Calculations with PBE in SIESTA 5.4.2 are used to find a suitable biaxial strain in the (001) plane for TiAl2 (Cmmm). The target is a density of 3.474 g/cm³. The tolerance is 0.007 g/cm³. The available settings are limited to -1.5, -0.75, 0, +0.75 and +1.5 %.

Run one uses 0 %. It yields 3.521 g/cm³.

The current value is too high. It is known that stretching a crystal usually lowers its density. The search therefore moves to +0.75 %, which gives 3.486 g/cm³.

The value approached the target but did not reach it. The setting is moved further, to +1.5 %. There the value is 3.453 g/cm³.

The target of 3.474 g/cm³ lies between the results for +0.75 % and +1.5 %. These two settings are neighbours in the available range. Neither result is within the tolerance. The closest is +0.75 %, with 3.486 g/cm³. A straight line between the two results reaches the target at about +1.02 %.

Each run of the workflow has one row in the table below. The rows keep the order of the runs.

| strain (%) | density (g/cm³) |
|---|---|
| 0 | 3.521 |
| 0.75 | 3.486 |
| 1.5 | 3.453 |